# Search among crystals of space group I4/mmm for a crystal with a prescribed maximum zone-centre phonon frequency without LO shift

Calculations with UPET at the PET-MAD-S 1.6 level were carried out candidate by candidate to find which of 13 crystals of space group I4/mmm has a maximum zone-centre phonon frequency without LO shift of 165.69 cm⁻¹ within 20.00 cm⁻¹. For every candidate, the mean atomic mass was available beforehand and is given below.

| candidate | mean atomic mass (u) |
|---|---|
| Ti2VCN2 | 31.12 |
| Ba2CaCl6 | 58.60 |
| Na4LiBr5 | 49.84 |
| Li2GeN2 | 22.90 |
| Na3ScCl4F2 | 29.37 |
| Na3ScI4F2 | 65.95 |
| Cs2GeSnBr2Cl4 | 75.88 |
| Na3ScBr4F2 | 47.15 |
| Sn5Te3S2 | 104.05 |
| TaNb2C3 | 67.13 |
| Zr2HfTi2N5 | 52.67 |
| Ba3Hf2Te7 | 138.51 |
| Ba3SnO4 | 74.34 |

For crystals of space group I4/mmm, earlier results indicate that the maximum zone-centre phonon frequency without LO shift is mostly lower where the mean atomic mass is higher. We use this to guide the choice. Calculated first, Cs2GeSnBr2Cl4 has a maximum zone-centre phonon frequency without LO shift of 242.53 cm⁻¹. Being too high, this led us to a candidate with a higher mean atomic mass, namely Sn5Te3S2 (104.05 u), for which the calculation gives 173.10 cm⁻¹. With this result, the search has found the crystal it was looking for, after two runs.